A target band gap among crystals that contain chlorine

Which of 13 crystals that contain chlorine has a band gap of 6.054 eV, within 0.100 eV? Candidates are calculated one at a time, using WC in PySCF 2.15.1. Before these calculations, each structure was relaxed with PBE. The table below gives the known mean atomic mass of each candidate.

<table>
<tr><th>candidate</th><th>mean atomic mass (u)</th></tr>
<tr><td>LiCl (NiAs type)</td><td>21.20</td></tr>
<tr><td>Cs4TaBiCl12 (R-3m)</td><td>74.83</td></tr>
<tr><td>CsGeCl3 (R3m)</td><td>62.38</td></tr>
<tr><td>Cs2SnCl6 (Fm-3m)</td><td>66.36</td></tr>
<tr><td>Tl2Cd2I3Cl3 (P-4m2)</td><td>112.06</td></tr>
<tr><td>Cs2GeCl6 (Fm-3m)</td><td>61.24</td></tr>
<tr><td>NaBiCl2F2 (P4mm)</td><td>56.81</td></tr>
<tr><td>Cs2Cd2I3Cl3 (P-4m2)</td><td>97.77</td></tr>
<tr><td>RbPbCl3 (cubic perovskite)</td><td>79.80</td></tr>
<tr><td>Cs2HfCl6 (Fm-3m)</td><td>73.00</td></tr>
<tr><td>CsKSnCl6 (F-43m)</td><td>55.94</td></tr>
<tr><td>CsPbCl3 (cubic perovskite)</td><td>89.29</td></tr>
<tr><td>RbEuCl3 (cubic perovskite)</td><td>68.76</td></tr>
</table>

Earlier results cover crystals that contain chlorine. In these, the band gap is mostly smaller where the mean atomic mass is higher. The search uses this as a guide.

The first candidate is CsPbCl3. Its band gap comes out at 1.973 eV. Too low. LiCl, with a lower mean atomic mass of 21.20 u, comes next. It yields 5.992 eV. The result matches 6.054 eV. This crystal is the answer.